### Target formation energy within crystals that contain indium

This search goes through 11 crystals that contain indium looking for a formation energy of -0.46 eV/atom (tolerance 0.06 eV/atom). Each candidate is calculated on its own, using SevenNet-l3i5 in SevenNet.

Each candidate's volume per atom is known from previous calculations and listed below.

| candidate | structure | volume per atom (Å³) |
|---|---|---|
| InAuTe2 | R-3m | 27.5 |
| Y4AlInN6 | Pmmm | 13.6 |
| YGaIn2N4 | Cm | 15.5 |
| InAuSe2 | R-3m | 22.9 |
| AlGa2InSb2AsP | Cm | 27.1 |
| ZrHfIn2Si2 | P-3m1 | 20.2 |
| AlInCu2O4 | P2/m | 12.1 |
| GaIn4As4P | I4mm | 22.9 |
| InCu3O2 | R-3m | 15.5 |
| InCuO2 | R-3m | 14.2 |
| Al3InO6 | R-3 | 10.4 |

Earlier results for crystals that contain indium show that those with a larger volume per atom mostly have a higher formation energy, which helps pick the next candidate. We started with GaIn4As4P. Its formation energy comes out at -0.04 eV/atom. The last result is above the target, so the search moves to a smaller volume per atom. ZrHfIn2Si2, with 20.2 Å³, gives -0.03 eV/atom. The result for ZrHfIn2Si2 goes against the guide, so there is more at play than volume per atom. We keep going. Since the value exceeds the target, the next candidate is YGaIn2N4, whose volume per atom is smaller at 15.5 Å³. Its result is -0.40 eV/atom. So this crystal is the one the search was after. Done after three runs.